SnPb4Te3S2 (C2/m): biaxial strain in the (001) plane needed for a given in-plane stress

Looking for the biaxial strain in the (001) plane that gives SnPb4Te3S2 (C2/m) an in-plane stress of 0.521 GPa (within 0.100 GPa). Using PBEsol in VASP. We can compute at -1, -0.5, +0.5 and +1 % and at no other settings.

At +1 % the value is 0.953 GPa.
Value too high at this point. More stretching needs more tensile stress, so we try -0.5 % next. The run gives -0.508 GPa.
By a straight line through the last two points, the target lies at about +0.56 %. The run at +0.5 %, the closest setting available, gives 0.486 GPa.
The result is within the tolerance. The search is finished after three runs.